For Rb2PtC2 (P-3m1), the biaxial strain in the (0001) plane is sought at which the mean nearest-neighbour distance comes to 2.14 Å, with a tolerance of 0.01 Å. The runs are PBEsol calculations performed in VASP 6.6.1. Calculations can be carried out only at -1.5, 0, +1.5 and +3 %.

The first run, at 0 %, gives 2.16 Å.

The current value is too high. It is known that stretching a crystal usually moves its atoms apart. The search therefore moves to −1.5 %, which yields 2.14 Å. With this result inside the tolerance, the search ends.